At what biaxial strain in the (100) plane does the band gap of SnSiO4 (Pmn2_1) come to 3.89 eV, within a tolerance of 0.02 eV? This is settled by calculations at the HSE06@PBE level in GPAW. Structural relaxation had been carried out in advance with PBEsol. Calculations are, however, available only at -0.75, 0, +0.75 and +1.5 %, so the answer must be drawn from these settings alone.

The calculation at +1.5 % returns 3.65 eV. +0.75 % is taken next, because the first run, made at the outermost setting, returned a value that was too low and so left only one direction open. The value at +0.75 % is 3.76 eV. On a linear estimate, the target should be met at approximately −0.14 %. The closest setting on offer is 0 %, and there the result is 3.89 eV. With the target met to within the tolerance, nothing further is required.

The calculations just described are summarised, run by run and in the order performed, in the following table.

```
strain (%)  band gap (eV)
1.5                  3.65
0.75                 3.76
0                    3.89
```